**Matching a required ionisation energy among films that contain oxygen**

An ionisation energy of 6.9 eV, within 0.1 eV, is the target for a search among 12 films that contain oxygen. The calculations use PBE+D3(BJ) in CP2K 2026.2, one candidate after another. All structures come from an earlier relaxation with PBE. From earlier calculations, the candidates have the following values of band gap:

| candidate | crystal structure | film | band gap (eV) |
|---|---|---|---|
| In2O3(0001) | R-3c | 4.9 Å | 1.155 |
| MgZn5O6(10-10) | P31m | 9.9 Å | 1.529 |
| La4S5O(010) | Cm | 6.4 Å | 2.021 |
| AlGaO3(11-20) | R-3 | 4.9 Å | 1.944 |
| Na6Cu2HgO6(110) | – | 7 Å, Cu at the surface | 0.339 |
| Mg2ZnO3(001) | Immm | 13.6 Å | 1.445 |
| SnSiO4(100) | P2_1 | 9.3 Å | 2.555 |
| NaSbO3(10-11) | R-3 | 4.5 Å | 2.314 |
| LaCuSO(100) | P4/nmm | 8.0 Å | 1.744 |
| ZnCdO2(11-20) | R3m | 3.4 Å | 1.560 |
| ZnSnO3(0001) | R-3 | 4.8 Å | 2.388 |
| MgZn2O3(11-20) | P3m1 | 4.9 Å | 1.889 |

Earlier results for films that contain oxygen show that those with a larger band gap mostly have a higher ionisation energy. This guides the choice among the candidates.

First comes MgZn5O6(10-10). Its ionisation energy is 6.3 eV. The value is too low. With a larger band gap of 1.744 eV, LaCuSO(100) is next and gives 4.0 eV. This goes against the rule of thumb: the value for LaCuSO(100) lies further from the target. Other factors besides the band gap play a part. Since the value lies below the target, ZnSnO3(0001) is chosen next for its larger band gap of 2.388 eV. It yields 6.9 eV. This crystal meets the target of 6.9 eV within the tolerance and is the one that was looked for.